The target is a transverse speed of sound of 2.776 km/s, with a tolerance of 0.060 km/s. The candidates are 13 crystals that contain phosphorus. The transverse speed of sound comes from SevenNet-0 calculations in SevenNet, one crystal at a time.

The mean atomic mass is available for all candidates before the search. The list follows.

| candidate | structure | mean atomic mass (u) |
|---|---|---|
| Al10GaInP6N6 | P1 | 30.18 |
| Ga4PN3 | P-43m | 43.99 |
| Sr2Pd4BiAsP2 | Amm2 | 94.68 |
| B2PN | I-42d | 16.65 |
| Bi4PIO4 | C2/m | 105.78 |
| Mo2AsP | Pmn2_1 | 74.45 |
| Al2SbP | P-4m2 | 51.67 |
| Ga5SbAs2P2 | R3m | 68.22 |
| Al2In4SbAs4P | P1 | 80.47 |
| Si2P2S | Cmc2_1 | 30.04 |
| AlGa2SbP2 | P3m1 | 58.36 |
| AlGa2P3 | P3m1 | 43.23 |
| Al3SbAsP | Cm | 51.43 |

Earlier results for crystals that contain phosphorus show that a higher mean atomic mass mostly goes with a lower transverse speed of sound. This guides the choice of candidates.

Starting with Bi4PIO4 gives 1.802 km/s. This is too low. A crystal with a lower mean atomic mass is next: Al2In4SbAs4P, with 80.47 u. It gives 2.048 km/s. Below the target. The search turns to AlGa2SbP2, whose mean atomic mass is 58.36 u, a lower value. Its result is 2.406 km/s. By a straight line through the last two results, the target lies at a mean atomic mass of about 35.51 u. Among those not yet calculated, Al10GaInP6N6 is closest, with 30.18 u. Its result is 3.339 km/s. Linear estimate from the last two results: mean atomic mass of about 47.18 u. Nearest remaining candidate: Ga4PN3, at 43.99 u. Result: 2.816 km/s. That is close enough to 2.776 km/s. This crystal is the one looked for.